Calculations with PBE in Quantum ESPRESSO 7.5 tell us at which pressure the density of TiNbPb2O6 (P4/mmm) equals 9.08 g/cm³ within 0.04 g/cm³. Only the settings 0, 5, 10, 15 and 20 GPa are available for a run, and the search stays within them.

We start at 0 GPa and obtain 8.27 g/cm³. The current result is too low. Since pressure raises the density, the next run moves to 10 GPa, which gives 8.71 g/cm³. Drawing a straight line through the last two results, we expect the target at about 18.4 GPa. The closest setting we can use is 20 GPa, which yields 9.08 g/cm³. The search ends here, since the result matches 9.08 g/cm³ within the tolerance.